The task is to find, among 14 films with (11-20) faces that contain germanium, one whose electron affinity is 3.11 eV within 0.07 eV. Candidates are calculated one by one with r2SCAN, using VASP.

For every candidate the band gap is already known from earlier calculations. The table below collects these values.

| candidate | crystal structure | film | band gap (eV) |
|---|---|---|---|
| GePb3C2(11-20) | P3m1 | 5.9 Å | 0.48 |
| Ti2Pt2SiGe(11-20) | R3m | 10.4 Å | 0.21 |
| Si2Ge2SnC(11-20) | P3m1 | 7.6 Å | 0.16 |
| GeSnSeS(11-20) | R3m | 8.0 Å | 1.08 |
| Ge(11-20) | P6_3/mmc | 6.0 Å, H-capped | 2.24 |
| VGe2Sb(11-20) | R3m | 3.6 Å | 0.40 |
| Ge2SnTe2Se(11-20) | P3m1 | 6.3 Å | 0.82 |
| GeSn2Te2Se(11-20) | P3m1 | 4.3 Å | 1.10 |
| CdGeO3(11-20) | R-3c | 7.9 Å | 1.50 |
| GeSn5C4(11-20) | R3m | 7.5 Å | 0.53 |
| GeSn4Te4Se(11-20) | R3m | 4.3 Å | 1.12 |
| SiGe(11-20) | wurtzite | 9.8 Å, H-capped | 1.59 |
| HgGeS(11-20) | P3m1 | 7.1 Å | 1.36 |
| CsGeCl3(11-20) | R3m | 3.9 Å | 3.93 |

Previous results for films with (11-20) faces that contain germanium indicate that a larger band gap mostly comes with a smaller electron affinity. Candidates are chosen with this in mind.

1. We begin with GeSn2Te2Se(11-20), which gives 3.81 eV.
2. Above the target as it is, this result calls for a crystal with a larger band gap. The choice falls on SiGe(11-20), with 1.59 eV, which gives 3.14 eV.

The crystal sought is therefore this one, found within the tolerance of the target after two runs.